For ZrTaCo4Si4 (Cmmm), the aim is to find the biaxial strain in the (001) plane at which the density comes to 7.936 g/cm³ within 0.020 g/cm³. Calculations with r2SCAN, carried out in the unnamed plane-wave code, settle the matter. It should be kept in mind that the available settings are restricted to -1.6, -0.8, 0, +0.8 and +1.6 %, and no calculation can be performed between or beyond them.

The search opens with a run at −0.8 %, which gives 8.111 g/cm³. It is known that stretching a crystal usually lowers its density. With the current value too high, this fixes the side on which the search must continue, and the run with 0 % returned 8.019 g/cm³. Drawing a straight line through the last two points, one expects the target near +0.72 %. The run at +0.8 %, the nearest setting to this, yields 7.926 g/cm³. The value is within the tolerance, so the search stops at this point.